There are 10 crystals of four elements to choose from. The aim is a bulk modulus of 63.40 GPa, within 1.00 GPa. Candidates are calculated one after the other with r2SCAN in VASP.

We already have the mean nearest-neighbour distance of each candidate from earlier calculations. The values are as follows.

| candidate | structure | mean nearest-neighbour distance (Å) |
|---|---|---|
| Cd2Si2Sb3As | C2 | 2.5369 |
| Al2GaBiAs2 | P3m1 | 2.5028 |
| Ba2WMoO6 | Fm-3m | 2.1679 |
| Al2In2BiAs3 | Pm | 2.5348 |
| Ga4SbAs2P | P-42m | 2.4463 |
| GaInCu2Se4 | I-4 | 2.4416 |
| Cd2Sn2AsP3 | C2 | 2.5479 |
| MgSnPbTe3 | P3m1 | 3.1046 |
| CaMgFeH6 | F-43m | 1.7495 |
| Ca2InAgSe4 | I-42m | 2.6760 |

Earlier results for crystals of four elements help here. In them, mean nearest-neighbour distance and bulk modulus mostly move in opposite directions. The choice of candidate follows from this.

The first crystal tried is Al2In2BiAs3. The result is 58.04 GPa.

This result is too low. A crystal with a smaller mean nearest-neighbour distance is tried next. That is Al2GaBiAs2, with a mean nearest-neighbour distance of 2.5028 Å. It gives 60.94 GPa.

The result is too low. The search moves to a smaller mean nearest-neighbour distance. The next candidate is GaInCu2Se4, at 2.4416 Å. It yields 64.13 GPa.

This crystal meets the target within the tolerance. No further candidates are needed.